**Candidate search for a specified band gap among crystals that contain germanium**

This search looked for a crystal among 10 crystals that contain germanium whose band gap was 0.4 eV to within 0.1 eV. Each candidate was calculated separately with AM05 in VASP. The geometries had been relaxed with a different method, LDA, prior to these calculations. For each candidate, the mean atomic mass was known beforehand:

| candidate | structure | mean atomic mass (u) |
|---|---|---|
| ZrSiGe2O8 | Imm2 | 33 |
| ZrSiGe2O8 | Immm | 33 |
| Ni7Si2Ge2 | P3m1 | 56 |
| Ge2Pb2Te3Se3 | Cm | 118 |
| Pt7Si2Ge2 | P3m1 | 142 |
| ZrSiGe2O8 | Cmmm | 33 |
| Ga2FeWGe2 | P-4m2 | 87 |
| TiSiGe | Fdd2 | 50 |
| ZnAg2GeS4 | I-4 | 60 |
| ZnGeAs2 | I-42d | 72 |

Candidates were picked using a trend seen in earlier results for crystals that contain germanium, where those with a higher mean atomic mass mostly showed a smaller band gap.

The first calculation, for ZrSiGe2O8 (Imm2), gave 2.5 eV.

The result was above the target, so the next candidate had a higher mean atomic mass. This was Ga2FeWGe2 (87 u), which gave 0.0 eV.

A straight line through the last two results gave about 78 u for the mean atomic mass at the target. The candidate left closest to this was ZnGeAs2, at 72 u, and it gave 0.4 eV.

Its result lay close enough to the target of 0.4 eV, so this was the crystal that was looked for.